For TiFe (CsCl type), find the share of Fe replaced by Co at which the lattice parameter a comes to 2.932 Å within 0.001 Å. Each run is a calculation with PBEsol in VASP. At settings other than 0, 25, 50, 75 and 100 %, no runs are possible.

A first calculation at 0 % yields 2.912 Å. Result of the first run: too low, at an extreme setting. That leaves the settings on one side only. Next: 50 %, which gives 2.924 Å.

From the last two runs, a linear estimate gives about 83 %. Of the settings available, 75 % is nearest: 2.930 Å. Not far enough yet, so the search continues past the last setting to 100 %, with 2.935 Å. The target of 2.932 Å lies between the results for 75 % and 100 %, which are neighbouring settings, but neither result is within the tolerance. The closest is 75 %, with 2.930 Å. A straight line between the two results reaches the target at about 85 %.

Below is a summary of all runs, kept in the order in which they were performed.

| share replaced (%) | a (Å) |
|---|---|
| 0 | 2.912 |
| 50 | 2.924 |
| 75 | 2.930 |
| 100 | 2.935 |